A crystal with a transverse speed of sound of 4.740 km/s (tolerance 0.100 km/s) is sought among 13 crystals that contain silicon. Each candidate is calculated in turn, using GFN1-xTB in tblite. Candidates and their mean atomic masses, known in advance:

```
candidate   structure  mean atomic mass (u)
Si9GeSn6          R3m                    65
Si5SnC2          Amm2                    35
Si10GeSn           Cm                    39
Si5Ge2Sn2C         Cm                    54
Si9Ge2Sn         Fmm2                    43
TiSi3C4         P-4m2                    23
SiSn2            P3m1                    89
Si7PbC8         F-43m                    31
Si2Ge3Sn3        P3m1                    79
TaSi3Ge4         Amm2                    69
Si3Ge2PbC2       P3m1                    58
Si4PbC5         I-4m2                    38
SiC              R-3m                    20
```

The selection was guided by earlier results for crystals that contain silicon, according to which those with a higher mean atomic mass mostly have a lower transverse speed of sound.

For TaSi3Ge4, taken first, the transverse speed of sound is found to be 1.919 km/s. This is too low, so a crystal with a lower mean atomic mass is taken next: Si7PbC8, with 31 u. It gives 5.271 km/s. By the linear estimate, the mean atomic mass should be about 37 u. Nearest among the remaining crystals: Si4PbC5, 38 u, giving 4.749 km/s. This result meets the target of 4.740 km/s, so the crystal sought has been found, after three runs.